Setting biaxial strain in the (0001) plane so that ZnHgSeS (R3m) has the wanted in-plane stress

Target: an in-plane stress of −3.28 GPa for ZnHgSeS (R3m), with a tolerance of 0.30 GPa. The setting to vary is the biaxial strain in the (0001) plane, and the calculations use LDA in CP2K. The settings available for the runs are -3, -1.5, +1.5 and +3 %, and no others.

The first run, at −1.5 %, gives −1.53 GPa. Our value is too high, and more stretching needs more tensile stress. The search therefore moves to −3 %, where we get −3.16 GPa. With −3.16 GPa at −3 %, the target is met. In total we needed two runs.